### Finding the biaxial strain in the (0001) plane that gives Te (P3_121) a chosen mean nearest-neighbour distance

For Te (P3_121), the biaxial strain in the (0001) plane is sought at which the mean nearest-neighbour distance comes to 2.8988 Å (within 0.0007 Å). The runs use PBE in VASP 6.6.1. Only the settings -1, -0.5, 0, +0.5 and +1 % are available for runs.

Starting at -0.5 %, the result is 2.8950 Å. Too low. With one run the direction is unknown, so a second run is made at 0 %. It gives 2.8913 Å.

By a straight line through the last two points, the target lies at about -1.01 %. -1 % is nearest and gives 2.8984 Å. This lies within the tolerance of the target, so no further run is needed. Total: three runs.

The table lists every run, in order of execution.

```
strain (%),mean nearest-neighbour distance (Å)
-0.5,2.8950
0,2.8913
-1,2.8984
```